Which biaxial strain in the (001) plane brings the minimum direct gap of SrHfAl6O12 (C2) to its target value

We have been determining, by calculation with PBE in CP2K 2026.2, which biaxial strain in the (001) plane gives SrHfAl6O12 (C2) a minimum direct gap of 3.402 eV to within 0.006 eV. The set of settings we were able to run comprises -1.5, -0.75, 0, +0.75 and +1.5 % and nothing else.

Our starting point was 0 %, where the calculation gave 3.468 eV. That was higher than wanted, but one run could not show which way to go, so we probed at +0.75 % as well and found 3.435 eV. From a linear estimate based on the last two runs we expected the target at about +1.50 %, so we ran at +1.5 %, the closest setting available, and obtained 3.398 eV. Since this is within the tolerance, the search was complete.

To close this part of the report, the table below sets out each run in the order in which it was made.

```
strain (%)  minimum direct gap (eV)
0                             3.468
0.75                          3.435
1.5                           3.398
```